### Screening crystals that contain tantalum for a target transverse speed of sound

To find which of 11 crystals that contain tantalum reaches a transverse speed of sound of 2.37 km/s, to within 0.07 km/s, the candidates go through PET-OMAD-S calculations in UPET 0.3.1 one at a time. We already have the mean atomic mass of each crystal, as listed here.

```
candidate              mean atomic mass (u)
TaMo3 (Cmmm)                          117.2
TaFeSb (half-Heusler)                 119.5
TaNbAs2 (Cm)                          105.9
TaNbAl6 (P4/nmm)                       54.5
TaNbW2C2N2 (Pmm2)                      86.7
TaNb2P3 (P-3m1)                        76.6
Ta3NbRu4Sb4 (P-43m)                   127.3
TaNb3N4 (P-6m2)                        64.5
Ta5WN6 (Pmm2)                          97.7
TiTaCN (P3m1)                          63.7
Ta5NbRu6 (C2/m)                       133.7
```

A pattern from earlier results for crystals that contain tantalum helps here: those whose mean atomic mass is higher mostly have a transverse speed of sound that is lower.

The first candidate is TaNb2P3, with a transverse speed of sound of 2.51 km/s. Since the result is too high, the search turns to TaNbW2C2N2, whose mean atomic mass is higher at 86.7 u. Its result is 3.98 km/s. Contrary to the rule of thumb, TaNbW2C2N2 lands further from the target, a sign that mean atomic mass alone does not decide the outcome. We go on. Since the result is too high, the search turns to Ta5NbRu6, whose mean atomic mass is higher at 133.7 u. Its result is 2.27 km/s. If the last two results are joined by a straight line, the target falls at a mean atomic mass of roughly 131.0 u. Of the remaining crystals, Ta3NbRu4Sb4 (127.3 u) is nearest, and it yields 2.31 km/s. This is the crystal the search was looking for, found after four runs.